Target: a band gap of 0.882 eV (tolerance 0.006 eV) for W3MoS8 (Imm2), to be reached by adjusting the biaxial strain in the (010) plane. Method PBE+D3(BJ), code VASP. The choice of setting is restricted to -1.6, -0.8, 0, +0.8 and +1.6 %.

The first run, at 0 %, gives 0.848 eV. This is under the target. A second point is needed to see which way to move, so the next run is at +1.6 %: 0.761 eV.

The last two results, joined by a straight line, reach the target at about -0.63 %. At -0.8 %, the nearest available setting, the result is 0.864 eV. The change was in the right direction but too small. A run further on, at -1.6 %, yields 0.883 eV. That meets the target of 0.882 eV. Search complete.